The question here is which of 12 crystals of space group Pm has a longitudinal speed of sound of 4.06 km/s, to within 0.10 km/s. We calculate the longitudinal speed of sound for one candidate at a time with SevenNet-0 in SevenNet 0.13.0.

From previous calculations, the mean nearest-neighbour distance of each candidate is as follows.

<table>
<tr><th>candidate</th><th>mean nearest-neighbour distance (Å)</th></tr>
<tr><td>CoNiPt2Si4</td><td>2.338</td></tr>
<tr><td>Ga6Sb2AsP3</td><td>2.433</td></tr>
<tr><td>Pt3IrSi3Ge</td><td>2.446</td></tr>
<tr><td>Hf2TiSnC2O2</td><td>2.122</td></tr>
<tr><td>YAl4Ga4InN10</td><td>2.101</td></tr>
<tr><td>NiRuSiGe</td><td>2.402</td></tr>
<tr><td>Zn2CdCuO4</td><td>2.013</td></tr>
<tr><td>Pd3IrSi3Ge</td><td>2.456</td></tr>
<tr><td>Hf2GeN4</td><td>1.959</td></tr>
<tr><td>BaSr2PbHF7</td><td>2.463</td></tr>
<tr><td>Ni3IrSi3Ge</td><td>2.350</td></tr>
<tr><td>HfTiNb2O8</td><td>2.016</td></tr>
</table>

Among crystals of space group Pm, a larger mean nearest-neighbour distance has mostly gone with a lower longitudinal speed of sound in earlier results. We use this to choose the next candidate.

1. The search begins with Hf2TiSnC2O2, giving 4.26 km/s.
2. This is above the target, so we move to a crystal with a larger mean nearest-neighbour distance, namely CoNiPt2Si4 (2.338 Å), which gives 4.92 km/s.
3. With CoNiPt2Si4, the result moves further from the target rather than closer, so the mean nearest-neighbour distance alone cannot guide the search. We keep going. Since the value is too high, a crystal with a larger mean nearest-neighbour distance comes next. That is BaSr2PbHF7, at 2.463 Å, and it yields 4.04 km/s.

This is the crystal in question, found after three runs.